The volume per atom of In4Sb2AsP (P3m1) depends on the biaxial strain in the (0001) plane. We look for the biaxial strain in the (0001) plane at which it equals 30.029 Å³, within 0.050 Å³. All runs use PBEsol in GPAW 26.7.0. The allowed settings are -2.25, -1.5, -0.75 and 0 %, and no others.

At 0 %, the calculation gives 30.345 Å³. The value so far is too high. We know that stretching a crystal usually gives it more volume. This tells us which side to search. The next setting is -0.75 %, and it gives 30.021 Å³. The value matches the target within the tolerance. The search is complete after two runs. If we interpolate between the runs, the exact value 30.029 Å³ lies at roughly -0.731 %.